The question is at which biaxial strain in the (001) plane the volume per atom of InHF2 (P4/mmm) reaches 15.897 Å³, within 0.070 Å³. We answer it with PET-OMAD-S calculations in UPET 0.3.1. For this question, the choice is limited to -1.5, 0, +1.5 and +3 %, since those are the only settings at which runs are possible.

Run 1 is at +1.5 % and yields 16.809 Å³. At this point the result is too high. It is known that stretching a crystal usually gives it more volume. Following that, the next run uses -1.5 %, and the value there is 15.929 Å³. That meets the target within the tolerance, which ends the search after two runs.